A crystal with the target maximum zone-centre phonon frequency without LO shift among crystals of three elements

The question is which of 10 crystals of three elements reaches a maximum zone-centre phonon frequency without LO shift of 289 cm⁻¹ within 10 cm⁻¹. Each candidate gets its own r2SCAN calculation in GPAW 26.7.0. The bulk modulus of each candidate is known from earlier calculations:

```
candidate     structure  bulk modulus (GPa)
Cd3Se2S           I-4m2                  55
Al2BiAs            P3m1                  57
LiInAg2         Heusler                  70
AlGaAu     half-Heusler                 111
AlB3Sb4            Amm2                  84
LiPd2Sn         Heusler                 117
Ca3AsI3           Pm-3m                  33
ZnCd2Te3          I-4m2                  43
LiAl2Rh         Heusler                 130
NaCuS            P4/nmm                  55
```

The choice is guided by earlier results for crystals of three elements, where a higher bulk modulus has mostly come with a higher maximum zone-centre phonon frequency without LO shift.

1. I start with LiAl2Rh, which gives 463 cm⁻¹.
2. To bring the value down I go to a lower bulk modulus: AlB3Sb4 at 84 GPa gives 584 cm⁻¹.
3. The result for AlB3Sb4 moved away from the target, against the rule of thumb, so the bulk modulus is not all that counts. I continue the search. To bring the value down I go to a lower bulk modulus: Ca3AsI3 at 33 GPa gives 183 cm⁻¹.
4. Going by a straight line through the last two results, the target lies near a bulk modulus of 46 GPa. The closest remaining candidate is ZnCd2Te3, at 43 GPa, which gives 173 cm⁻¹.
5. ZnCd2Te3 did not behave as the rule of thumb predicts and moved the value away from the target. I conclude that the bulk modulus is not everything and continue. To bring the value up I go to a higher bulk modulus: LiInAg2 at 70 GPa gives 294 cm⁻¹.

The result is close enough to 289 cm⁻¹, which makes this the crystal I was after.